Reaching a target density in TaNb2VN4 (Pmm2) by varying the pressure

The question addressed by these r2SCAN calculations in VASP is at which pressure the density of TaNb2VN4 (Pmm2) equals 9.606 g/cm³, within a tolerance of 0.010 g/cm³. Runs can be performed at 0, 3, 6 and 9 GPa, and at no settings in between.

At 0 GPa, the first calculation gives a value of 9.526 g/cm³. At this point the result is too low. It is known that pressure raises the density. This points the search toward 6 GPa, where the value is 9.691 g/cm³.

According to a straight line through the previous two runs, the target lies at about 2.9 GPa. At 3 GPa, the setting closest to this, the calculation gives 9.609 g/cm³. That value is close enough to the target of 9.606 g/cm³, and no further runs are needed.

All runs are collected in the following table in the order in which they were carried out.

\begin{tabular}{lr}
\hline
pressure (GPa) & density (g/cm³) \\
\hline
0 & 9.526 \\
6 & 9.691 \\
3 & 9.609 \\
\hline
\end{tabular}